**Thickness of a film with (100) faces and the mean nearest-neighbour distance of CuAsS (Pnma)**

The aim was to find the thickness of a film with (100) faces at which the mean nearest-neighbour distance of CuAsS (Pnma) reached 2.2452 Å, within 0.0020 Å. Each run was a PET-OMAD-S calculation in UPET 0.3.1. Runs were possible only at 5.7, 11.4, 17.1 and 22.9 Å.

The first calculation was done at 11.4 Å and gave 2.2371 Å.

Since the result was too low and a single run did not show the direction, 17.1 Å was tried next. The value there was 2.2460 Å.

This met the target within the tolerance. In all, two runs were made.